Which of 8 crystals that contain antimony has a band gap of 0.17 eV, within 0.03 eV? Candidates are calculated one at a time with mBJ in VASP 6.6.1. Structure relaxation was done separately, with PBE. The following table gives the mean atomic mass of every candidate, known in advance.

| candidate | structure | mean atomic mass (u) |
|---|---|---|
| GaIn5Sb2As3P | Cm | 95.3 |
| Ge2Sb2Te5 | Cm | 114.1 |
| Ga4SbAs3 | Amm2 | 78.2 |
| Ge2Sb2S5 | Cm | 61.0 |
| AlGa2InSb4 | Cm | 96.0 |
| Ge2Sb2Se5 | Cm | 87.1 |
| Al2Ga3Sb2As3 | I-4m2 | 73.1 |
| NbSbO5 | Cc | 42.1 |

Earlier results for crystals that contain antimony indicate that those with a higher mean atomic mass mostly have a smaller band gap, and the search uses this.

Starting with Al2Ga3Sb2As3, the result is 0.97 eV. This is too high, so the next candidate has a higher mean atomic mass: Ge2Sb2Se5, with 87.1 u. It gives 0.17 eV. This crystal is the match, found after two runs.